# Setting the ionisation energy of Si (diamond) by variation of thickness of a hydrogen-capped film with (111) faces

The thickness of a hydrogen-capped film with (111) faces giving an ionisation energy of 4.708 eV ± 0.006 eV for Si (diamond) is sought. Runs are made with PBEsol in VASP. Geometries: relaxed earlier with PBE. The available settings are limited to 9.5, 12.6, 15.8 and 18.9 Å.

A first run at 12.6 Å gives 4.743 eV. Above target. To learn the direction, 18.9 Å is tried next: 4.687 eV. The runs at 12.6 Å and 18.9 Å lie on either side of the target, so 15.8 Å is tried. 4.709 eV is obtained. This falls within the tolerance, so no further settings were tried.